The task is to find a crystal with a formation energy of −0.903 eV/atom, within 0.080 eV/atom. There are 12 crystals of space group P4/mmm to choose from. We calculate them one by one with PBE in VASP.

For each candidate, earlier calculations provide the mean nearest-neighbour distance. The following table collects them.

```
candidate	mean nearest-neighbour distance (Å)
LiTi2AlO6	2.039
CsZr2BiO6	2.251
NaInSe	2.829
NaLiCl2	2.729
CoRuSi2	2.457
BeFeNi2	2.322
TaVN2	2.144
CeLuSn6	3.304
WGeO4	2.117
Sr2NbSbO6	2.218
Cs2AgSbI6	3.225
Sc2AlGaAs4	2.689
```

Among crystals of space group P4/mmm, a larger mean nearest-neighbour distance mostly goes with a higher formation energy. Earlier results show this. It guides our choice.

We start with CsZr2BiO6. The result is −2.480 eV/atom.

Too low. We need a larger mean nearest-neighbour distance, so we take Cs2AgSbI6 (3.225 Å). It gives −0.906 eV/atom.

It is within the tolerance, so the search ends with this crystal.